The search varies the share of Zr replaced by Hf until the band gap of ZrO2 (P2_1/c) matches 5.40 eV within 0.02 eV, using HSE06 in the unnamed plane-wave code. The geometries rest on a prior relaxation with PBE, a different method from the one used for the values. Runs are possible at 0, 25, 50, 75 and 100 % only.

At 100 %, the first calculation gives 5.65 eV. The first result, from a setting at the end of the range, lies above the target. The remaining settings all lie on one side, and the search picks 75 % from them. This run returns 5.47 eV.

Continuing the same way, the search tries 25 %, which yields 5.27 eV. By a linear estimate from the last two runs, the target lies at about 58 %. At the nearest setting, 50 %, the result is 5.39 eV. This meets the target: 50 % gives 5.39 eV, after four runs.